Question: at which strain along [1-100] under uniaxial stress does the density of WN (P6_3/mmc) reach 15.93 g/cm³, within 0.01 g/cm³? Calculations with PBE in GPAW 26.7.0 answer it. Only the settings 0, +0.75, +1.5 and +2.25 % are available for runs.

A first run at +0.75 % yields 16.00 g/cm³. So far the value is too high, and stretching a crystal usually lowers its density. Hence the next run uses +1.5 %. Result: 15.93 g/cm³. This matches the target of 15.93 g/cm³ within the tolerance, so the search ends after two runs.